# Search over share of In replaced by B for a set lattice parameter b in InAlN2 (Cm)

The aim is to find the share of In replaced by B at which the lattice parameter b of InAlN2 (Cm) reaches 10.027 Å, to within 0.070 Å. Calculations with PET-OMat-S in UPET are used for this. The choice of setting is confined to 0, 33.3, 66.7 and 100 %.

A first run at 66.7 % yields 9.077 Å. This lies below the target, and one point gives no direction. A second run at 33.3 % returns 9.543 Å.

The last step went the right way but not far enough, so the next run is at 0 %. It gives 10.023 Å. That is close enough to 10.027 Å, and the search finishes here.